**Determination of the pressure at which Th2P2SeS (P2_1/m) reaches a target lattice parameter a**

Objective: find the pressure at which the lattice parameter a of Th2P2SeS (P2_1/m) reaches 7.92 Å within 0.01 Å. Each run is a MACE-MPA-0 calculation in MACE. Runs are available only at the following settings: 0, 1, 2, 3 and 4 GPa.

Starting at 0 GPa, the result is 8.02 Å. The current result is too high. It is known that pressure usually shortens the lattice parameters. Accordingly, 1 GPa is chosen next. Result: 7.99 Å. Assuming a linear dependence between the last two runs gives 3.3 GPa. The closest setting available, 3 GPa, yields 7.94 Å. A straight line through the last two runs reaches the target at about 3.8 GPa. The nearest available setting is 4 GPa, which gives 7.91 Å. The result agrees with the target of 7.92 Å within the tolerance. The search is complete after four runs.

The following table lists the runs above in the order in which they were made.

| pressure (GPa) | a (Å) |
|---|---|
| 0 | 8.02 |
| 1 | 7.99 |
| 3 | 7.94 |
| 4 | 7.91 |